## The mean nearest-neighbour distance of Si3GeC (R3m) as a function of biaxial strain in the (0001) plane, and where it meets the target

At what biaxial strain in the (0001) plane does the mean nearest-neighbour distance of Si3GeC (R3m) come to 2.169 Å, within 0.002 Å? Calculations with rev-vdW-DF2 in CP2K will settle this. We should keep in mind that runs can only be made at the following settings: 0, +1.2, +2.4 and +3.6 %.

Starting at +1.2 %, we find 2.147 Å.

The value so far is too low. Since stretching a crystal usually moves its atoms apart, the next setting should lie on the side this indicates, and so we take +3.6 %, which gives 2.168 Å.

This result is within the tolerance, so the search is finished.